The question here is at which share of Ga replaced by In the Debye temperature of Ga3AsP2 (Cc) reaches 315.6 K, within 7.0 K. I answered it with PET-OMat-S calculations in UPET. Keep in mind that we can run it at 33.3, 66.7, 83.3 and 100 %, and at no other setting.

I started at 66.7 %, which gave 299.5 K. This is below the target, but a single run doesn't show which way to move. A second run at 33.3 % gave 334.1 K. The search ends without a setting that meets the tolerance. The target of 315.6 K falls between the results for 33.3 % and 66.7 %, which are neighbours among the available settings, yet neither is close enough. The nearer one is 66.7 %, with 299.5 K, and a straight line between the two results reaches the target at about 51 %.